Among 13 films that contain gallium, I look for one with a band gap of 1.1 eV, within 0.1 eV, calculating one candidate at a time with PBEsol in VASP. Here is the mean nearest-neighbour distance for each candidate, as known from earlier calculations.

<table>
<tr><th>candidate</th><th>crystal structure</th><th>film</th><th>mean nearest-neighbour distance (Å)</th></tr>
<tr><td>TiGaSb(100)</td><td>Fdd2</td><td>5.3 Å</td><td>2.60</td></tr>
<tr><td>Ga2In2As3P(010)</td><td>Cm</td><td>8.2 Å</td><td>2.45</td></tr>
<tr><td>ScGaInN3(11-20)</td><td>P3m1</td><td>4.8 Å</td><td>2.07</td></tr>
<tr><td>GaP(0001)</td><td>R-3m</td><td>6.4 Å</td><td>2.25</td></tr>
<tr><td>Ga3As2P(10-10)</td><td>P6_3mc</td><td>3.4 Å</td><td>2.35</td></tr>
<tr><td>Al2Ga2InAs5(11-20)</td><td>R3m</td><td>6.1 Å</td><td>2.46</td></tr>
<tr><td>ScGaO3(100)</td><td>C2/m</td><td>6.3 Å</td><td>1.88</td></tr>
<tr><td>Ga2InN3(10-10)</td><td>–</td><td>8 Å, In at the surface</td><td>1.94</td></tr>
<tr><td>Ga2BN3(10-10)</td><td>–</td><td>8 Å, B at the surface</td><td>1.72</td></tr>
<tr><td>GaIn2Te2Se(11-20)</td><td>P3m1</td><td>6.3 Å</td><td>2.77</td></tr>
<tr><td>Al3Ga5Au5Sn2(110)</td><td>–</td><td>11 Å, Sn at the surface</td><td>2.58</td></tr>
<tr><td>GaBP2(11-20)</td><td>P3m1</td><td>7.0 Å</td><td>2.03</td></tr>
<tr><td>AlGaAsN(11-20)</td><td>P3m1</td><td>3.5 Å</td><td>1.96</td></tr>
</table>

The choice follows a trend from earlier results for films that contain gallium: a larger mean nearest-neighbour distance mostly comes with a smaller band gap.

1. The first candidate is ScGaO3(100), with a band gap of 3.6 eV.
2. Too high, so I move to a larger mean nearest-neighbour distance. Al3Ga5Au5Sn2(110) has 2.58 Å and comes out at 0.0 eV.
3. From the last two results, a straight line gives about 2.37 Å for the mean nearest-neighbour distance. I take Ga3As2P(10-10) (2.35 Å), the nearest candidate left, and get 1.8 eV.
4. The linear estimate from the last two results points to a mean nearest-neighbour distance of about 2.44 Å. Ga2In2As3P(010) is nearest among those left, with 2.45 Å, and comes out at 1.1 eV.

It falls within the tolerance, so this crystal is the one, found after four runs.